## Selecting from crystals of space group Fm-3m that contain oxygen by lattice parameter a

Using PBEsol in VASP 6.6.1, the lattice parameter a is calculated for candidates from 9 crystals of space group Fm-3m that contain oxygen in turn until one lies within 0.01 Å of 8.08 Å. The candidates and their known mean atomic mass are as follows.

| candidate | mean atomic mass (u) |
|---|---|
| Ca2NiWO6 | 42 |
| Sr2NbGaO6 | 43 |
| Ba2ReWO6 | 74 |
| Ba2CuWO6 | 62 |
| SrCaSn2O6 | 46 |
| Ba2LuRuO6 | 65 |
| K2WSnO6 | 48 |
| Sr2CrPbO6 | 53 |
| Sr2FeSeO6 | 41 |

In earlier results for crystals of space group Fm-3m that contain oxygen, the mean atomic mass and the lattice parameter a mostly rise together: a higher mean atomic mass comes with a larger lattice parameter a. This is used to select candidates.

The first candidate is Ba2LuRuO6, with a lattice parameter a of 8.23 Å.

Since the value is above the target, a crystal with a lower mean atomic mass is chosen next. This is Sr2CrPbO6 (53 u), which gives 8.02 Å.

The value falls short of the target, so the search moves to a higher mean atomic mass. Ba2CuWO6, at 62 u, gives 8.08 Å.

This crystal meets the target, which ends the search.